Calculations with GFN1-xTB in tblite 0.8.0 determine the biaxial strain in the (0001) plane at which the minimum direct gap of Si6SnC7 (R3m) comes to 2.721 eV, within 0.010 eV. Geometries were taken from a prior relaxation with r2SCAN. The available settings are limited to -2, -1, 0, +1 and +2 %.

The search starts at 0 %, which gives 2.677 eV. Too low, but the direction is not yet known, so the next run is at -1 %. It gives 2.622 eV. A straight line through the last two runs reaches the target at about +0.8 %. The nearest available setting, +1 %, gives 2.717 eV. This meets the target of 2.721 eV within the tolerance, and the search stops after three runs.